# Strain along [100] under uniaxial stress and the Fermi velocity of W3Mo (P2/m)

At which strain along [100] under uniaxial stress does the Fermi velocity of W3Mo (P2/m) equal 7.373 ×10⁵ m/s, within 0.004 ×10⁵ m/s? The question is answered by PBEsol calculations in GPAW. Results may be obtained at -1.5, -0.75, 0, +0.75 and +1.5 %, but not at intermediate or other settings.

A first calculation at 0 % gives a value of 7.345 ×10⁵ m/s.
Since the value is too low and its dependence on the setting is not yet known, a further run is made at -0.75 %. It gives 7.320 ×10⁵ m/s.
Drawing a straight line through the two latest results gives about +0.84 % for the target. The run is made at +0.75 %, the nearest available setting, and yields 7.371 ×10⁵ m/s.
This satisfies the tolerance. In total the search comprised three runs.